Our aim is to tune the pressure until the density of MoSi2 (I4/mmm) equals 6.268 g/cm³ within 0.009 g/cm³, with every step computed using PBE in CP2K. The settings available for the runs are limited to 0, 1.5, 3, 4.5 and 6 GPa.

At 0 GPa, the initial run gives a value of 6.204 g/cm³.

The result up to this point is too low. It is known that pressure raises the density, so the setting has to be shifted accordingly, and with 1.5 GPa the calculation gives 6.249 g/cm³.

The previous step moved toward the target without reaching it. We therefore continue to 4.5 GPa, where the result is 6.336 g/cm³.

With the target enclosed by the runs at 1.5 GPa and 4.5 GPa, the next choice is 3 GPa, between these two settings. There the result is 6.293 g/cm³.

In the end, no setting qualifies. The target of 6.268 g/cm³ falls between the results for the adjacent settings 1.5 GPa and 3 GPa, and both lie outside the tolerance. The closest result belongs to 1.5 GPa, namely 6.249 g/cm³, and linear interpolation between the two indicates that the target would be met at about 2.1 GPa.